# Search over thickness of a film with (11-20) faces for a target surface energy in TaMoC2 (P-6m2)

Goal: find the thickness of a film with (11-20) faces at which TaMoC2 (P-6m2) has a surface energy of 3.11 J/m² within 0.01 J/m², using r2SCAN calculations in VASP. Sampling is restricted to 4.4, 5.9, 7.4 and 8.9 Å, with nothing in between.

Starting at 4.4 Å yields 3.16 J/m². Too high: that was the outcome of the first run, made at the end of the available range. With the search now confined to one side, 7.4 Å is tried next and gives 3.09 J/m². Results at 4.4 Å and 7.4 Å lie on either side of the target. At 5.9 Å, between them, the value is 3.11 J/m². This falls within the tolerance, so the search for 3.11 J/m² ends with three runs.

Run log, in chronological order:

| thickness (Å) | surface energy (J/m²) |
|---|---|
| 4.4 | 3.16 |
| 7.4 | 3.09 |
| 5.9 | 3.11 |